Screening crystals that contain zinc for a chosen band gap

Which of 10 crystals that contain zinc has a band gap of 1.147 eV, within 0.080 eV? To answer this, the band gap was calculated one candidate at a time using LDA in GPAW with local orbitals. These calculations start from crystal structures which had been relaxed with PBEsol beforehand.

Since the mean atomic mass is already available for every candidate, it is given in the following table.

```
candidate   structure  mean atomic mass (u)
Mg2Zn3CdS6       P31m                 45.79
ZnCd2SeS2       I-4m2                 72.22
ZnCd3SeS3          Cm                 72.22
MgZnSe2          P3m1                 61.91
ZnCu        CsCl type                 64.46
ZnPbSeS           R3m                 95.90
LiZnPtSn        F-43m                 96.53
ZnHg2SeS2       I-4m2                101.61
ZnCdSiGeO6         R3                 37.45
ZnCdSe2          P3m1                 83.93
```

Previous results for crystals that contain zinc reveal a tendency for a higher mean atomic mass to accompany a smaller band gap, and the candidates were chosen with this in mind.

The search begins with Mg2Zn3CdS6, for which the calculation gives 1.984 eV. This is too high, so the next candidate should have a higher mean atomic mass: ZnCu, with a mean atomic mass of 64.46 u, which gives 0.000 eV. The value is below the target, so the search moves to a candidate with a lower mean atomic mass. This is MgZnSe2, whose mean atomic mass is 61.91 u, and it gives 1.451 eV. Because none of the untried candidates has a mean atomic mass between 61.91 u and 64.46 u, which is where the results and the search rule place the wanted crystal, we stopped after three runs. The closest value belonged to MgZnSe2, namely 1.451 eV.